Selection among films that contain strontium by electron affinity

The task is to find which of 12 films that contain strontium has an electron affinity of 3.234 eV, within 0.100 eV. The electron affinity is calculated for one candidate at a time with PBE in GPAW.

For each candidate, the band gap from earlier calculations is given in the following table.

```
candidate          crystal structure                     film  band gap (eV)
SrMoGeO6(11-20)                 P312                    7.7 Å           1.42
SrCuO2(001)                     Cmcm                    4.0 Å           0.40
SrMg2N2(11-20)                 P-3m1                    7.3 Å           0.66
SrCa2BiP(110)                 P4/mmm                    9.2 Å           0.20
Sr2HfTiO6(100)                  I4/m                   11.3 Å           2.99
BaSrTe2(001)                       –  13 Å, Ba at the surface           1.61
Sr2AgAuBi2(11-20)              P-6m2                    4.9 Å           0.59
SrMg2Bi2(11-20)                P-3m1                    9.7 Å           0.74
SrCeO3(11-20)                   P3m1                    3.9 Å           1.92
SrZn2As2(11-20)                P-3m1                    6.4 Å           0.54
BaSrZr2O6(100)                 I-42m                    5.9 Å           3.55
SrCaH4(100)                   Pmn2_1                    9.3 Å           3.19
```

Among films that contain strontium, a larger band gap has in earlier results mostly gone with a smaller electron affinity, and the choice is made accordingly. The first calculation, for BaSrTe2(001), gives 2.462 eV. Since the value falls short of the target, the search moves to a smaller band gap and takes SrMg2N2(11-20) (0.66 eV). Its result is 2.699 eV. This is below the target, so a crystal with a smaller band gap is taken next: SrCa2BiP(110), with a band gap of 0.20 eV. It gives 3.373 eV. A linear estimate from the last two results puts the target near a band gap of 0.29 eV. The nearest remaining candidate is SrCuO2(001) (0.40 eV), which yields 3.810 eV. Against the rule of thumb, SrCuO2(001) lies further from the target than the previous candidate. The band gap is therefore not the only factor, and the search goes on. As the result lies above the target, Sr2AgAuBi2(11-20) is chosen next for its larger band gap of 0.59 eV. It yields 3.240 eV. The value is within the tolerance of the target, so this is the crystal that was looked for, and five runs were needed.